This exercise finds the strain along [001] under uniaxial stress giving GaPt3 (Cu3Au type) a Fermi velocity of 3.477 ×10⁵ m/s, within 0.005 ×10⁵ m/s. All runs are revTPSS calculations in VASP. The choice of settings is limited to 0, +1.5, +3 and +4.5 %.

The first run, at 0 %, gives 3.568 ×10⁵ m/s.

The first result, taken at an end of the range, was too high. This leaves only one direction open. Running with +3 % gives 3.511 ×10⁵ m/s.

A straight line through the last two runs reaches the target at about +4.8 %. The nearest available setting is +4.5 %, which gives 3.476 ×10⁵ m/s.

The value is close enough to the target, so the search ends after three runs.